Search over biaxial strain in the (010) plane for K2HBrO (P2_1/m), target mean nearest-neighbour distance 2.0469 Å within 0.0008 Å, using PBEsol in VASP. Only -1.6, -0.8, 0, +0.8 and +1.6 % are available as settings.

Run 1, at 0 %, gives 2.0380 Å. The result so far is too low, and stretching a crystal usually moves its atoms apart. +0.8 % is therefore next and gives 2.0423 Å. By a linear estimate the target lies at about +1.66 %. Next run at +1.6 %, the nearest setting: 2.0469 Å. This meets the target: +1.6 %, with 2.0469 Å, after three runs.